# Finding a crystal with a set ionisation energy among films with (11-20) faces

Our task is to find, among 13 films with (11-20) faces, a crystal whose ionisation energy is 6.415 eV, within 0.070 eV. Each candidate is calculated in turn with rVV10, using VASP 6.6.1. We did not relax the structures with the same method: that step had already been done with PBEsol. The band gap of each candidate is known from earlier calculations and is listed below.

| candidate | crystal structure | film | band gap (eV) |
|---|---|---|---|
| MgS2(11-20) | R-3m | 3.9 Å | 1.7 |
| In2SbP(11-20) | – | 9 Å, Sb at the surface | 0.8 |
| ZnPbPN(11-20) | P3m1 | 3.8 Å | 0.5 |
| GaAuTeSe(11-20) | R3m | 8.6 Å | 0.8 |
| LiTaO3(11-20) | R3c | 5.1 Å | 3.8 |
| In4BiSbP2(11-20) | – | 9 Å, Bi at the surface | 0.8 |
| RbLaS2(11-20) | R-3m | 8.5 Å | 2.5 |
| In2CS(11-20) | P3m1 | 7.6 Å | 0.4 |
| Li2SnN2(11-20) | P-3m1 | 9.8 Å | 0.8 |
| YAlInN3(11-20) | P3m1 | 9.7 Å | 0.5 |
| Ti2SiO3(11-20) | – | 8 Å, Si at the surface | 0.4 |
| Zn3Hg2S5(11-20) | R3m | 7.8 Å | 1.4 |
| CuCl(11-20) | wurtzite | 7.5 Å | 1.3 |

Earlier results for films with (11-20) faces show that those with a larger band gap mostly have a higher ionisation energy. We use this to guide the choice. First we calculate In4BiSbP2(11-20) and find 4.688 eV. This is too low, so we turn to a crystal with a larger band gap: LiTaO3(11-20), whose band gap is 3.8 eV. It gives 6.457 eV. This is the crystal we were looking for, and the search ends here after two runs.